# Finding the biaxial strain in the (001) plane at which Ba3Zr2HfO9 (Cmmm) reaches a target density

We determine at what biaxial strain in the (001) plane the density of Ba3Zr2HfO9 (Cmmm) comes to 7.14 g/cm³ within a tolerance of 0.03 g/cm³. The calculations are carried out with PET-OMAD-S in UPET. The setup permits computations at -3, -1.5, 0, +1.5 and +3 %, and no further settings are included in the series.

At 0 %, the starting point of the search, the result is 6.99 g/cm³.

As the current result is too low and stretching a crystal usually lowers its density, the search continues on the side this indicates, with -3 %. That run gives 7.30 g/cm³.

Drawing a straight line through the two most recent results, we estimate that the target is reached near -1.5 %. We therefore run at -1.5 %, the closest available setting, and obtain 7.14 g/cm³.

This lies within the tolerance around the target of 7.14 g/cm³, so the search ends here after three runs.